The task is to find, among 10 crystals of space group Pmm2, a crystal with a mean nearest-neighbour distance of 2.69 Å, within 0.02 Å. Candidates are calculated one after another with PET-OMat-S in UPET 0.3.1.

The following table gives the known mean atomic mass of every candidate.

```
candidate   mean atomic mass (u)
YHf2Ta                     156.7
WMoAsP                      96.4
Ni2Pt2WMo3                 122.4
NbWCN                       75.7
TiAlRu6                     85.2
AlGa2InSb4                  96.0
AlIn5As4P2                  80.2
Mg3AsP                      35.8
YSc2AlN4                    32.7
Zr2TiVSi4                   49.2
```

Since earlier results for crystals of space group Pmm2 show that a higher mean atomic mass mostly comes with a larger mean nearest-neighbour distance, the candidates are chosen with this in mind. We begin with YHf2Ta, which gives 3.05 Å. This is too high, so a crystal with a lower mean atomic mass is chosen next: WMoAsP, with a mean atomic mass of 96.4 u. It gives 2.49 Å. A linear estimate from the last two results suggests a mean atomic mass of about 117.9 u. The closest remaining candidate is Ni2Pt2WMo3, at 122.4 u, which yields 2.69 Å. With this value the target of 2.69 Å is met within the tolerance, and this crystal is taken as the one sought.